Picking out a crystal with the right band gap from crystals that contain gallium

We have 12 crystals that contain gallium, and we want to find one with a band gap of 2.1 eV, within 0.1 eV. The band gap is calculated with r2SCAN in VASP 6.6.1, one candidate at a time. Before these calculations, the crystal structures had been relaxed with PBEsol. We already know the mean atomic mass of every candidate. It is shown in the table below.

```json
[
  {"candidate": "Mn2GaCo4Si", "structure": "P4/mmm", "mean atomic mass (u)": 55.4},
  {"candidate": "Al2Ga2BiAs3", "structure": "Fmm2", "mean atomic mass (u)": 78.4},
  {"candidate": "Sr4AlGa3Si4H4", "structure": "P3m1", "mean atomic mass (u)": 43.9},
  {"candidate": "GaN", "structure": "NiAs type", "mean atomic mass (u)": 41.9},
  {"candidate": "Sc2GaPt8Sb", "structure": "R3m", "mean atomic mass (u)": 153.5},
  {"candidate": "GaInHgTe4", "structure": "Aem2", "mean atomic mass (u)": 127.9},
  {"candidate": "ZnGa2S4", "structure": "I-4", "mean atomic mass (u)": 47.6},
  {"candidate": "ZrHf5Ga2N2", "structure": "Cm", "mean atomic mass (u)": 115.1},
  {"candidate": "Ga4InSb2P3", "structure": "Cm", "mean atomic mass (u)": 73.0},
  {"candidate": "Zr2Ga", "structure": "I4/mcm", "mean atomic mass (u)": 84.1},
  {"candidate": "ZnGa6SiN8", "structure": "Pm", "mean atomic mass (u)": 39.0},
  {"candidate": "GaNO4", "structure": "I-4", "mean atomic mass (u)": 24.6}
]
```

Earlier calculations on crystals that contain gallium show a trend that guides our choice: crystals of this kind with a higher mean atomic mass mostly have a smaller band gap. We start with GaInHgTe4, whose band gap comes out as 0.6 eV. Since the value is too low, a crystal with a lower mean atomic mass is chosen next. This is Zr2Ga, with 84.1 u, and it gives 0.0 eV. With Zr2Ga, the value went the wrong way, even though the rule of thumb suggested otherwise. This shows that the mean atomic mass alone does not decide the result. The search goes on. Since the value is too low, a crystal with a lower mean atomic mass is chosen next. This is GaNO4, with 24.6 u, and it gives 4.9 eV. Joining the last two results with a straight line points to a mean atomic mass near 58.6 u. We choose Mn2GaCo4Si, whose mean atomic mass of 55.4 u is closest, and get 0.0 eV. If we draw a straight line through the last two results, it reaches the target at a mean atomic mass of roughly 42.2 u. The closest remaining candidate is GaN (41.9 u), which gives 1.8 eV. The last two results define a straight line, and that line meets the target at a mean atomic mass of about 39.6 u. Of the remaining candidates, ZnGa6SiN8, with 39.0 u, is the best match. It gives 2.1 eV. Because this result is within the tolerance, this crystal is the one we were looking for.